## A crystal with the wanted gap between filled and empty levels among nitrogen-doped crystals that contain oxygen

Goal: among 12 nitrogen-doped crystals that contain oxygen, find one with a gap between filled and empty levels of 1.809 eV (tolerance 0.070 eV). Each candidate is calculated separately in VASP 6.6.1 at the r2SCAN level. Listed here: change in volume per atom for every candidate, taken from earlier calculations.

```
candidate  crystal structure                     defect  change in volume (%)
GeSn3O8                 Immm  N-doped, cell of 24 atoms                 0.926
SiGe3O8                 Cmmm  N-doped, cell of 24 atoms                 0.979
Ge3SnO8                 Cmmm  N-doped, cell of 24 atoms                 0.952
ScInCu2O4              P-3m1  N-doped, cell of 32 atoms                 0.307
ScBiSO2                P-6m2  N-doped, cell of 30 atoms                 0.700
KLaTi2O6              P4/mmm  N-doped, cell of 40 atoms                 0.625
BaO                rock salt  N-doped, cell of 32 atoms                 0.454
AlInO3                   R32  N-doped, cell of 40 atoms                 0.533
LiBO2                 P2_1/c  N-doped, cell of 32 atoms                 1.787
WO3                ReO3 type  N-doped, cell of 32 atoms                 0.602
NaLaZr2O6               Imm2  N-doped, cell of 30 atoms                 0.759
K2O             antifluorite  N-doped, cell of 24 atoms                 1.949
```

Guide for the choice: in earlier results for nitrogen-doped crystals that contain oxygen, change in volume per atom and gap between filled and empty levels mostly rise together. Run 1 is N-doped WO3. Result: 0.000 eV. To bring the value up, N-doped LiBO2 is chosen (change in volume per atom 1.787 %, larger). Result: 2.335 eV. Since the value is too high, a crystal with a smaller change in volume per atom is chosen next. This is N-doped SiGe3O8, with 0.979 %, and it gives 1.800 eV. This is the crystal that was looked for, so the search stops here.